## Picking, from crystals that contain bismuth, a crystal with a chosen mean nearest-neighbour distance

Among 15 crystals that contain bismuth, we search for one with a mean nearest-neighbour distance of 3.09 Å within 0.04 Å, calculating each candidate separately with rev-vdW-DF2 in VASP. The mean atomic mass of each candidate is already known and listed below.

```
candidate    structure  mean atomic mass (u)
TaSn2BiO6         Pmm2                 72.33
In2GeBi2Se7      P-3m1                106.09
ScBiSeO2          Cmcm                 72.98
BiSbS4             P-1                 76.50
MnBiO3            P4mm                 62.38
NaBiHN             R3m                 61.75
GeBi2Sb2S7       P-3m1                 79.88
WBiF             P-6m2                137.27
Bi2SeSCl2       Pmc2_1                 99.98
AuBiF4            Cmmm                 80.32
CoBi2Se4          R-3m                113.25
SnBi2Te4          R-3m                149.58
Bi4As2Se3        P-3m1                135.85
SnBi2Te2Se2        R3m                135.69
Bi2Sb2Se3         R-3m                128.34
```

Among crystals that contain bismuth, earlier results show that the mean nearest-neighbour distance is mostly larger where the mean atomic mass is higher. This rule guides the search.

We begin with TaSn2BiO6 and obtain 2.07 Å. Too low, then. Next is SnBi2Te4, whose mean atomic mass of 149.58 u is higher, and it yields 3.12 Å. This is the crystal we were looking for, so the search ends.